Ba3NaN (P6_3/mmc): finding the biaxial strain in the (10-10) plane that gives the wanted mean nearest-neighbour distance

This entry records a search over biaxial strain in the (10-10) plane for Ba3NaN (P6_3/mmc). The target is a mean nearest-neighbour distance of 2.9906 Å, within 0.0030 Å, and each run is a PBEsol calculation in GPAW. The available runs cover -3, -2, -1 and 0 % and nothing in between.

Starting at −2 %, I obtain 2.9708 Å. At this point the value was too low, and it is known that stretching a crystal usually moves its atoms apart. Following that, I tried 0 %, which gave 2.9991 Å. By a linear estimate from the last two runs, the target lies near −0.6 %. I run the closest available setting, −1 %, and get 2.9848 Å. I found no setting that works. −1 % and 0 % are neighbouring settings, and the target of 2.9906 Å lies between their results, but neither result is within the tolerance. The closer one is −1 %, at 2.9848 Å. A straight line between the two results reaches the target at about −0.6 %.